The question was at which pressure the density of ScInSi2O7 (C2) reaches 4.24 g/cm³, within 0.01 g/cm³. It was answered by calculations with PBEsol in CP2K. Only 0, 3, 6 and 12 GPa are available as settings for these runs.

A value of 4.32 g/cm³ was obtained from the first run, at 6 GPa.

Because the result so far was too high and pressure raises the density, 0 GPa was chosen next. It gave 4.17 g/cm³.

From a straight line through the last two runs, the target is expected at about 2.8 GPa. The closest available setting is 3 GPa, and it gave 4.24 g/cm³.

The target of 4.24 g/cm³ is met within the tolerance, so no further runs were needed.